The task was to identify which of 12 crystals that contain zirconium has a volume per atom of 21.2 Å³ within 0.2 Å³. The volume per atom was computed successively for individual candidates with PBE+D3(BJ) in GPAW. The mean atomic mass of each candidate is already known and is listed below.

| candidate | structure | mean atomic mass (u) |
|---|---|---|
| ZrHfTi2S8 | P3m1 | 52 |
| ZrS2 | CdI2 type | 52 |
| ZrTi2Se5S | P3m1 | 68 |
| ZrS2 | P6_3mc | 52 |
| ZrHf2SeS5 | P3m1 | 76 |
| ZrSnSe4 | P2/m | 88 |
| ZrHfTiS6 | P3m1 | 57 |
| Zr2Hf2SnS10 | P-3m1 | 65 |
| ZrHf2Se5S | P3m1 | 97 |
| ZrTiSeS3 | P3m1 | 52 |
| Zr3TiTe4Se4 | P3m1 | 96 |
| ZrI4 | P2/c | 120 |

For crystals that contain zirconium, earlier results indicate that the volume per atom is mostly larger where the mean atomic mass is higher. The search made use of this relation. We began with ZrHf2Se5S, for which the volume per atom is 23.8 Å³. As the result exceeds the target, we turned to a crystal with a lower mean atomic mass, namely ZrSnSe4 (88 u), which yields 25.1 Å³. The result for ZrSnSe4 runs counter to the rule of thumb, and the mean atomic mass therefore cannot be the only consideration. Since the result is too high, ZrTi2Se5S, whose mean atomic mass is lower at 68 u, was calculated next, giving 21.3 Å³. This agrees with the target of 21.2 Å³ within the tolerance, so this crystal is the one sought, identified after three runs.